Volume per atom across crystals that contain manganese

We look for a crystal among 14 crystals that contain manganese with a volume per atom of 18.3 Å³. A deviation of up to 0.4 Å³ is accepted. Each candidate is calculated separately with VASP at the PBE level.

The mean atomic mass is already known for every candidate. It is listed below.

```
candidate,mean atomic mass (u)
MnCdTe2 (P-4m2),106
Mn3Ga (P6_3/mmc),59
Tm3Mn4Cd4 (Immm),107
LaMnGe3 (P6_3/mmc),82
Lu2MnCrC4 (Pmmn),63
Pr2Mn2OsB5 (C2),64
LaMnCuGe2 (I-4m2),81
MnGa2O4 (spinel),37
MnCo9PdPt (P3m1),74
V2MnGa2Co3 (Pn-3m),59
Mn6W6B (Fd-3m),111
ErMnAs3 (Pbcm),89
Mn2FeSn (Heusler),71
Mn2HgSn (Pmmm),107
```

In earlier results for crystals that contain manganese, candidates whose mean atomic mass is higher mostly have a volume per atom that is larger. We rely on this when choosing.

For Tm3Mn4Cd4, the first candidate, we get 21.4 Å³. Above target. The next choice is ErMnAs3, with a lower mean atomic mass of 89 u. Its result is 18.6 Å³. The result is close enough to the target. So this crystal is the one we wanted.